For CuSn3O4 (single layer), the aim is a mean nearest-neighbour distance of 2.0464 Å, within 0.0010 Å, and the quantity to be varied is the strain along the line at right angles to a shortest lattice vector under uniaxial stress. The calculations were carried out at the PBEsol level in VASP. Calculations are, however, available only at 0, +1.5, +3 and +6 %, so the answer must be drawn from these settings alone.

We begin at 0 %, which gives 2.0397 Å. It is known that stretching a crystal usually moves its atoms apart. As the result obtained so far is too low, the search moves accordingly to +1.5 %, where the value is 2.0464 Å. With the target met to within the tolerance, nothing further is required.